Using PET-MAD-S 1.6 in UPET 0.3.1, I searched for the share of Sn replaced by Ge that brings the density of SnF2 (P4_12_12) to 3.71 g/cm³, within 0.06 g/cm³. Runs can be done at 0, 25, 50, 75 and 100 % and at no other setting.

At 75 %, the first run gave 4.05 g/cm³. The result lies above the target, but one run says nothing about the direction, so I added a run at 50 %. That gave 4.28 g/cm³. Wrong direction. On the other side, at 100 %, I got 3.67 g/cm³. Since this lies within the tolerance, no further runs were needed. The search took three runs in total. By interpolating between the runs, I place the exact target of 3.71 g/cm³ at about 97.4 %.